### Search among crystals of space group P6/mmm for a target density

To identify which of 13 crystals of space group P6/mmm reaches a density of 5.7 g/cm³, within 0.3 g/cm³, the candidates are calculated in turn with PBE in the unnamed code.

Each candidate is listed below with its mean atomic mass, known in advance.

```
candidate  mean atomic mass (u)
Pt2F                        136
SbTe2O3                      71
ZrGa2Se2                     78
Sn2Sb2Te                    122
Zn4SeO3                      49
In5O                         98
Na2Bi                        85
Zr3SiF2                      57
TaAu2Mo2                    153
Ti5C                         42
Ca3GeBiH4                    45
TaO                          98
SiP5                         30
```

Earlier results for crystals of space group P6/mmm show that a higher mean atomic mass mostly goes with a higher density. This is used to guide the choice.

A density of 4.4 g/cm³ is obtained for the first candidate, Zn4SeO3. The result falls short of the target, and a candidate with a higher mean atomic mass is therefore chosen, namely Zr3SiF2 (57 u). It yields 4.8 g/cm³. A mean atomic mass of about 75 u is estimated for the target by a straight line through the last two points. ZrGa2Se2, with 78 u, comes nearest and yields 5.6 g/cm³. With this result, the search is concluded. This crystal meets the target.